This search determines the strain along [001] under uniaxial stress that brings the volume per atom of BaLiAgGeSe4 (I-4) to 25.59 Å³ (tolerance 0.02 Å³). Each run is a PBEsol calculation in the unnamed plane-wave code. Runs are available only at 0, +1, +2 and +3 %.

A first calculation at 0 % yields 25.33 Å³. The result so far is too low. Since stretching a crystal usually gives it more volume, the next run uses +2 %, which gives 25.58 Å³. This meets the target of 25.59 Å³ within the allowed deviation. No further runs are needed.